The minimum direct gap was to come to 3.40 eV, within 0.10 eV, for one of 16 crystals of space group R-3m. The candidates were calculated singly with AM05 in VASP. These calculations used structures relaxed previously with PBEsol. The table below lists the known mean atomic mass of each candidate.

| candidate | mean atomic mass (u) |
|---|---|
| MgZnO2 | 30.4 |
| Mg3ZnO4 | 25.3 |
| ScGaN2 | 35.7 |
| Ba2In2HgO6 | 72.8 |
| CsTe2O6 | 53.8 |
| InCuO2 | 52.6 |
| Sr2IN | 79.0 |
| Ba2Al2HgO6 | 56.8 |
| Mg3Zn2O5 | 28.4 |
| Ba2HgB2O6 | 53.9 |
| Ba2Ga2HgO6 | 64.6 |
| GaAgO2 | 52.4 |
| LiRhO2 | 35.5 |
| Pb7Se3S4 | 129.7 |
| ScInN2 | 46.9 |
| Si5GeN8 | 23.2 |

Earlier results for crystals of space group R-3m showed that those with a higher mean atomic mass mostly had a smaller minimum direct gap. This guided the choice of candidates. The search began with Sr2IN, which gave 1.87 eV. Being too low, the result pointed to a lower mean atomic mass. ScGaN2 (35.7 u) was calculated next and gave 1.21 eV. Against the rule of thumb, ScGaN2 took the result further from the target. The mean atomic mass was clearly not the only factor, and the search continued. Being too low, the result pointed to a lower mean atomic mass. Mg3ZnO4 (25.3 u) was calculated next and gave 3.35 eV. Its result matched 3.40 eV within the tolerance, which made it the crystal looked for.